At which share of Ga replaced by In does AlGa3O6 (Cm) reach a volume per atom of 12.68 Å³, within 0.10 Å³? Runs with PBE in VASP answer this. The available settings are 0, 33.3, 66.7 and 100 %, and no others can be run.

At 66.7 % the result is 11.67 Å³. Result too low, direction unknown. At 100 %: 12.74 Å³. This is within tolerance of the target, so the search ends. For exactly 12.68 Å³, interpolation gives about 98.1 %.